The goal is to find, among 15 crystals of three elements, a crystal with a minimum direct gap of 1.62 eV. A deviation of 0.10 eV is accepted. The minimum direct gap of each candidate is computed separately with PBE+D3(BJ) in SIESTA. The geometries used here come from an earlier relaxation with r2SCAN.

Each candidate's mean atomic mass is already known. The table below shows these values.

| candidate | mean atomic mass (u) |
|---|---|
| Li2GeO3 (Cmc2_1) | 22.4 |
| Al4GaSb5 (Imm2) | 78.6 |
| CaClF (P6_3/mmc) | 31.5 |
| AgGaS2 (I-42d) | 60.4 |
| Al2AsP (R3m) | 40.0 |
| In3AsP2 (P3m1) | 80.2 |
| CaSb2O6 (P-31m) | 42.2 |
| Cd5Se4S (Imm2) | 91.0 |
| In2Ge2O7 (Fd-3m) | 44.3 |
| Ga3InN4 (P6_3mc) | 47.5 |
| SnSeS (Imma) | 76.6 |
| MgZnSe2 (P3m1) | 61.9 |
| GaAlAs2 (R3m) | 61.6 |
| Al2InSb3 (Cm) | 89.0 |
| SnSiO4 (Pmn2_1) | 35.1 |

Within crystals of three elements, the mean atomic masses and minimum direct gaps from earlier results mostly move in opposite directions. A higher mean atomic mass thus points to a smaller minimum direct gap. This guides which candidate is tried next.

The calculation for Li2GeO3 comes first. It yields 3.97 eV.

The target is lower than this result. A candidate with a higher mean atomic mass is therefore chosen. GaAlAs2, at 61.6 u, gives 1.03 eV.

A straight line through the last two results puts the target at a mean atomic mass of about 53.7 u. Of the crystals left, Ga3InN4 comes nearest with 47.5 u, and it gives 1.24 eV.

The value is below the target. The next candidate needs a lower mean atomic mass. CaSb2O6 has 42.2 u and gives 3.19 eV.

From a linear estimate through the last two points, the target lies at a mean atomic mass of about 46.5 u. In2Ge2O7, at 44.3 u, comes closest and returns 1.41 eV.

After five runs, the screening stops without a suitable crystal. The wanted mean atomic mass should lie between 42.2 u and 44.3 u, given the results and the rule that guided the search. No candidate left to try falls inside this window. The nearest value came from In2Ge2O7, with 1.41 eV.